The volume per atom of Mo2TeSe3 (P3m1) as a function of biaxial strain in the (0001) plane

We searched for the biaxial strain in the (0001) plane that brings the volume per atom of Mo2TeSe3 (P3m1) to 20.23 Å³ within 0.05 Å³, calculating each setting with PBE+D3(BJ) in VASP. The available runs are restricted to -1.6, -0.8, 0, +0.8 and +1.6 %, and intermediate settings were not computed.

A first calculation at +0.8 % yields 21.03 Å³.

Given that stretching a crystal usually gives it more volume, a value that is too high points toward 0 %, and the run there gave 20.76 Å³.

A linear estimate from the last two runs points to about -1.57 %. We used -1.6 %, as near to this as possible, and found 20.24 Å³.

That is close enough to the target, 20.23 Å³, and the search stops here after three runs.